## C (single layer): mean nearest-neighbour distance controlled by strain along the line at right angles to a shortest lattice vector under uniaxial stress

The question is which strain along the line at right angles to a shortest lattice vector under uniaxial stress gives C (single layer) a mean nearest-neighbour distance of 1.430 Å, allowing 0.001 Å. It is settled by LCBOP calculations in LAMMPS. Of all possible settings, only 0, +1, +2 and +4 % are covered by calculations.

The search begins at 0 %, with a result of 1.420 Å. So far the result is too low, and stretching a crystal usually moves its atoms apart. The search therefore moves to +2 %, which gives 1.427 Å.

The last step went the right way but not far enough, so the next run goes further, to +4 %. It gives 1.434 Å. The search ends without a match. The target of 1.430 Å falls between the results for +2 % and +4 %, two neighbouring settings, and neither is within the tolerance. +2 % is closer, with 1.427 Å, and a straight line between the results meets the target at about +2.9 %.

All runs are collected in the following table, in the order carried out.

\begin{tabular}{lr}
\hline
strain (\%) & mean nearest-neighbour distance (Å) \\
\hline
0 & 1.420 \\
2 & 1.427 \\
4 & 1.434 \\
\hline
\end{tabular}